Here, 14 films with (0001) faces are candidates. One of them should have a surface energy of 0.72 J/m², within 0.08 J/m². The candidates are calculated one by one with PBE, using VASP 6.6.1. For each candidate, mean nearest-neighbour distance has already been calculated. The results are given in the table.

| candidate | crystal structure | film | mean nearest-neighbour distance (Å) |
|---|---|---|---|
| Ni(0001) | hcp | 18.4 Å | 2.476 |
| GaInO3(0001) | R-3 | 9.5 Å | 2.010 |
| Te(0001) | P3_221 | 4.0 Å | 2.613 |
| Zr(0001) | hcp | 7.7 Å | 3.109 |
| TiPd3(0001) | P6_3/mmc | 4.5 Å | 2.539 |
| In(0001) | P6_3/mmc | 5.5 Å | 3.383 |
| NiIr2(0001) | CdI2 type | 6.4 Å | 2.571 |
| HfC(0001) | P6_3/mmc | 7.0 Å | 2.223 |
| Fe2Ni9Pt(0001) | P-3m1 | 12.4 Å | 2.499 |
| Ru(0001) | hcp | 17.2 Å | 2.628 |
| Co(0001) | hcp | 6.0 Å | 2.448 |
| Cs(0001) | hcp | 17.6 Å | 5.449 |
| SiO2(0001) | P3_221 | 7.4 Å | 1.592 |
| Ag(0001) | hcp | 14.4 Å | 2.923 |

The choice is guided by earlier results for films with (0001) faces. In these, a larger mean nearest-neighbour distance mostly went with a lower surface energy. The first candidate is In(0001). Its surface energy comes out as 0.32 J/m². The result is too low. A smaller mean nearest-neighbour distance is therefore sought. Ag(0001) is chosen (2.923 Å), and it gives 0.73 J/m². This is the crystal that was looked for, and the search ends.